Objective: the strain along [0001] under uniaxial stress at which Si7SnC8 (P3m1) has a mean nearest-neighbour distance of 1.876 Å, to within 0.002 Å. Method: PBEsol as implemented in VASP. Calculations are available only at the following settings: -3, -2, -1 and 0 %.

Starting at 0 %, the calculation returns 1.897 Å.

The current value is too high. Since stretching a crystal usually moves its atoms apart, the next run uses -2 % and gives 1.876 Å.

This meets the target of 1.876 Å within tolerance, and the search stops.